**Finding the share of O replaced by S that gives MgZnCd2O4 (Amm2) the wanted lattice parameter c**

Using PBE in the unnamed plane-wave code, we look for the share of O replaced by S at which the lattice parameter c of MgZnCd2O4 (Amm2) equals 8.05 Å to within 0.02 Å. Keep in mind that calculations are available only at 0, 25, 50, 75 and 100 %, so the answer has to be one of these settings.

The calculation at 25 % comes out at 8.10 Å. This is too high, and one run does not tell us which way to go. A second run at 75 % gives 9.39 Å. The last step went the wrong way, so we try 0 %, on the other side. This gives 8.04 Å. The result lies within the tolerance, and we are done. If we interpolate between the runs, we expect precisely 8.05 Å at about 4.2 %.